The task is to find which of 14 crystals of space group Cmcm has a density of 5.8 g/cm³, give or take 0.3 g/cm³. Each candidate is calculated in turn with PBE, using the unnamed plane-wave code.

The mean atomic mass needs no new calculation, since it is known for every candidate. Here it is.

```
candidate  mean atomic mass (u)
CuGe                       68.1
B3N                        11.6
Si2C                       22.7
RuAs3                      81.5
SiCl                       31.8
AlO2                       19.7
Re                        186.2
SiC                        20.0
Sn2As                     104.1
Na                         23.0
Zr3W                      114.4
BiP                       120.0
SrO                        51.8
MgC                        18.2
```

Earlier results for crystals of space group Cmcm show that those with a higher mean atomic mass mostly have a higher density as well. This trend guides the choice among the candidates.

1. The first candidate is Zr3W, whose density comes out at 9.1 g/cm³.
2. Too high, so we move to a lower mean atomic mass. The choice is RuAs3, whose mean atomic mass is 81.5 u, and its result is 5.8 g/cm³.

With this, the target of 5.8 g/cm³ is met within the tolerance, and the search among the crystals is over.